# Films that contain lithium: a search by electron affinity

In this exercise I search 11 films that contain lithium for an electron affinity of 2.33 eV, within 0.10 eV, calculating one candidate at a time with HSE06@PBE in GPAW 26.7.0. Before these calculations, I relaxed the crystal structures with a different method, PBE.

Earlier calculations give the band gap for each candidate, as listed here.

| candidate | crystal structure | film | band gap (eV) |
|---|---|---|---|
| Li2SO4(001) | P2_1/c | 8.0 Å | 7.410 |
| Li3P(11-20) | P6_3/mmc | 8.5 Å | 1.585 |
| LiInTe2(110) | I-42d | 13.8 Å | 2.313 |
| LiGaS2(11-20) | R3m | 9.0 Å | 2.843 |
| Li2WGeO6(11-20) | R-3 | 10.1 Å | 3.945 |
| Na2LiGaAs2(110) | Cmce | 9.2 Å | 1.303 |
| LiAgF2(100) | Pmn2_1 | 9.4 Å | 2.821 |
| Li6TeO6(10-11) | R-3 | 10.0 Å | 4.386 |
| LiTaO3(11-20) | R-3 | 10.5 Å | 5.894 |
| LiNbO3(10-11) | R-3 | 17.3 Å | 5.590 |
| LiBO2(110) | I-42d | 7.4 Å | 7.050 |

To pick candidates, I rely on what earlier results show for films that contain lithium: those with a larger band gap mostly have a smaller electron affinity.

For LiGaS2(11-20), the first candidate, I get an electron affinity of 3.79 eV. I need a lower value, so I go to a crystal with a larger band gap. For LiNbO3(10-11), with 5.590 eV, I get 3.01 eV. The result is above the target. I therefore choose LiBO2(110), with a larger band gap of 7.050 eV, and get 0.83 eV. The last two results, joined by a straight line, point to a band gap of about 6.045 eV. I pick LiTaO3(11-20), the nearest remaining candidate with 5.894 eV, which gives 2.35 eV. With this result I have found the crystal I was looking for.